Calculations with PBEsol in the unnamed plane-wave code were performed for one candidate at a time, in order to identify among 13 crystals with the half-Heusler structure one whose phonon-limited resistivity at 300 K is 11 μΩ cm, within 1 μΩ cm.

The following table gives the Drude plasma energy of the candidates, taken from earlier calculations.

| candidate | Drude plasma energy (eV) |
|---|---|
| CuAgSn | 8.316 |
| MgAuSn | 6.613 |
| CoPtSi | 6.004 |
| MgAgSn | 6.679 |
| InCuAg | 8.786 |
| InNiSb | 5.277 |
| InAgAu | 8.060 |
| MgZnSn | 4.877 |
| ZnNiSb | 6.718 |
| AlCuRh | 5.375 |
| InNiSn | 6.818 |
| AlCuAg | 9.200 |
| InCuSn | 7.836 |

Earlier results for crystals with the half-Heusler structure show that those with a higher Drude plasma energy mostly have a lower phonon-limited resistivity at 300 K. This relation was used to guide the choice of candidates.

A value of 13 μΩ cm was obtained for the first candidate, MgZnSn.

This result is too high, so a candidate with a higher Drude plasma energy was taken next: InNiSb, with a Drude plasma energy of 5.277 eV. It gave 11 μΩ cm.

This crystal is thus the one that was looked for, and no further candidates were calculated.